Selection among crystals of space group P-6 by maximum zone-centre phonon frequency without LO shift

Among 17 crystals of space group P-6, we seek one with a maximum zone-centre phonon frequency without LO shift of 224.2 cm⁻¹ within 20.0 cm⁻¹. The maximum zone-centre phonon frequency without LO shift is calculated for one candidate at a time with PET-OMat-S in UPET 0.3.1. The following table gives the known mean atomic mass for all candidates.

```
candidate,mean atomic mass (u)
Mn3Pd3AsP2,68.99
VRu2N3,49.18
Ta2WN3,97.96
Ge3Sn3N8,49.01
HfSn5O6,72.34
Ba3Sr3Zn2N6,63.55
Pt6Si2Pb,159.32
Sc3V3N8,28.55
Ti3Co3SiGe2,54.86
TaAlN2,58.99
Hf3Co3SiGe2,98.40
Ir3Mo3SiGe2,115.32
Zr3Co3SiGe2,69.31
Ba3Sr3V2N6,61.48
Mn3Ru3AsP2,67.21
CdW6SnSe6,129.14
Si3Ge3P8,39.28
```

As earlier results for crystals of space group P-6 show, candidates whose mean atomic mass is higher usually have a maximum zone-centre phonon frequency without LO shift that is lower. The search is steered by this trend.

Calculation of the maximum zone-centre phonon frequency without LO shift of Ba3Sr3Zn2N6, the first candidate, gives 444.4 cm⁻¹.

This result is too high, so a crystal with a higher mean atomic mass is chosen next: Hf3Co3SiGe2, with a mean atomic mass of 98.40 u. It gives 400.3 cm⁻¹.

The value lies above the target. The next candidate, CdW6SnSe6, has a higher mean atomic mass of 129.14 u and gives 230.7 cm⁻¹.

Accordingly, this is the crystal in question, and the search ends here.